# Determination of the biaxial strain in the (001) plane that yields a prescribed volume per atom in NaBF4 (Cmcm)

For NaBF4 (Cmcm), the biaxial strain in the (001) plane giving a volume per atom of 12.65 Å³ within 0.03 Å³ is searched for, using PBE as implemented in VASP. The settings considered here are restricted to -1, 0, +1 and +2 %.

Starting at +1 %, the calculation gives 12.84 Å³. It is known that stretching a crystal usually gives it more volume. With the current value too high, the calculation was therefore repeated at -1 %, which yielded 12.42 Å³. From a straight line through the two most recent results, the target is expected at about +0.1 %. The run is made at 0 %, the nearest available setting, and gives 12.63 Å³. With this value, the target of 12.65 Å³ is met within the tolerance, so the search was ended after three runs.